Which of 11 crystals of four elements has a mean nearest-neighbour distance of 2.1807 Å, within 0.0300 Å? We answer this by calculating the mean nearest-neighbour distance of one candidate after another with PBEsol in VASP 6.6.1. The mean atomic mass of each candidate is already known and is listed below.

| candidate | structure | mean atomic mass (u) |
|---|---|---|
| Ni5Pd3Si2Ge2 | P3m1 | 67.85 |
| ScGaGeO | R-3m | 50.83 |
| CaHf2W2S6 | P4/mmm | 87.01 |
| SiGeC2O8 | P1 | 21.06 |
| ZrTiNb2N4 | R3m | 47.62 |
| AlGa2InP4 | I-42m | 50.64 |
| Al2GaSbN4 | Pm | 37.68 |
| Ga3In3Sb2N4 | P3m1 | 71.10 |
| Ti2Nb2PdSi3 | Pmmm | 59.03 |
| Mn2CdCuSb2 | R3m | 88.23 |
| Ti3Co2PdGe3 | Amm2 | 65.09 |

The choice of candidates follows a trend from earlier results for crystals of four elements: a higher mean atomic mass mostly comes with a larger mean nearest-neighbour distance. As the first candidate, Ti3Co2PdGe3 has a mean nearest-neighbour distance of 2.4440 Å. The value is too high. We therefore turn to AlGa2InP4, whose mean atomic mass is lower at 50.64 u, and obtain 2.3830 Å. This is above the target, so a crystal with a lower mean atomic mass is next: Al2GaSbN4, with 37.68 u. It gives 1.9383 Å. A straight line through the two most recent results meets the target at a mean atomic mass near 44.74 u. The nearest remaining candidate, ZrTiNb2N4 with 47.62 u, gives 2.1740 Å. This crystal is therefore the one sought, found after four runs.